Search among crystals of four elements for a target maximum zone-centre phonon frequency without LO shift

The maximum zone-centre phonon frequency without LO shift was to come to 431.0 cm⁻¹, within 10.0 cm⁻¹, for one of 10 crystals of four elements. The candidates were calculated singly with PET-MAD-S 1.6 in UPET.

Values of the mean nearest-neighbour distance from earlier calculations are given below for all candidates.

```
candidate           mean nearest-neighbour distance (Å)
WGe4PbO8 (P2/m)                                   1.845
CuGePF (P4/mmm)                                   2.196
MgZrAlIr (F-43m)                                  2.793
CsRbPb2F6 (P4/mmm)                                2.576
Cu3BiAs2P (P-6m2)                                 2.389
In2GeTe2S2 (Imm2)                                 2.587
LuSc2AlN4 (I-4m2)                                 2.154
Ba3ZnP2S (P4/mmm)                                 2.735
KSnPBr2 (P-6m2)                                   2.778
Zr2HfCN2 (Imm2)                                   2.290
```

Among crystals of four elements, earlier results had shown that the maximum zone-centre phonon frequency without LO shift was mostly lower where the mean nearest-neighbour distance was larger. The candidates were picked with this in mind. The search began with Ba3ZnP2S, which gave 410.1 cm⁻¹. This was too low, so a crystal with a smaller mean nearest-neighbour distance came next: CsRbPb2F6, whose mean nearest-neighbour distance was 2.576 Å. It gave 392.5 cm⁻¹. Against the rule of thumb, CsRbPb2F6 took the result further from the target. The mean nearest-neighbour distance was clearly not the only factor, and the search continued. Being too low, the result pointed to a smaller mean nearest-neighbour distance. Cu3BiAs2P (2.389 Å) was calculated next and gave 345.6 cm⁻¹. With Cu3BiAs2P, the result moved away from the target despite its mean nearest-neighbour distance. The rule of thumb did not hold here, and the search went on. Since the value fell short of the target, CuGePF, with its smaller mean nearest-neighbour distance of 2.196 Å, was taken next, giving 437.4 cm⁻¹. This was the crystal that was sought, and the search stopped after four runs.